**Biaxial strain in the (001) plane as a means to set the shear modulus of TiSi3C4 (P-4m2)**

We determine, with PBEsol in Quantum ESPRESSO, the biaxial strain in the (001) plane at which TiSi3C4 (P-4m2) attains a shear modulus of 92 GPa to within 1 GPa. Calculations are available only at -2, -1, 0, +1 and +2 %.

At −2 %, the result is 79 GPa. An end setting was tried first, and its result fell below the target. Settings on one side are left, so −1 % is run next, yielding 88 GPa. The direction is right, the step too small. At 0 %, further on, the result is 94 GPa. No available setting reaches the target of 92 GPa within tolerance. The results for the neighbours −1 % and 0 % lie on either side, with 0 % closest at 94 GPa. A straight line between them meets the target at about −0.3 %.